# Solution: a crystal among crystals of three elements with a set maximum instantaneous d-shell moment

The task is to find, among 11 crystals of three elements, one whose maximum instantaneous d-shell moment is 1.66 μB to within 0.03 μB. Each candidate is calculated separately with PBEsol+DMFT in w2dynamics. The structures used here come from an earlier relaxation with r2SCAN. The DMFT results are for the paramagnetic state at 600 K. The maximum lasting d-shell moment of the candidates, from earlier calculations, is as follows.

```
candidate         structure  max. lasting moment of a d shell (μB)
In2Ni6C               Fm-3m                                   0.04
NiPdO2                 R-3m                                   1.07
YNbN2                  P3m1                                   0.07
Co3PtSi4                 R3                                   0.10
ZrTiGe               P4/nmm                                   0.23
Ta3VN5                   Cm                                   0.67
LaFeCo                 Imma                                   1.96
Nb2Cu3O8                P-1                                   0.93
BaRu2As2             I4/mmm                                   0.00
Cu3SbS4                  P1                                   0.02
BaVO3      cubic perovskite                                   0.47
```

Earlier results for crystals of three elements show that those with a larger maximum lasting d-shell moment mostly have a larger maximum instantaneous d-shell moment. This guides the choice. First, BaRu2As2 is calculated. The result is 1.47 μB. Too low. A larger maximum lasting d-shell moment should help, so the next candidate is ZrTiGe, with a maximum lasting d-shell moment of 0.23 μB. It gives 1.65 μB. Its value matches the target of 1.66 μB within the tolerance, and the search stops after two runs.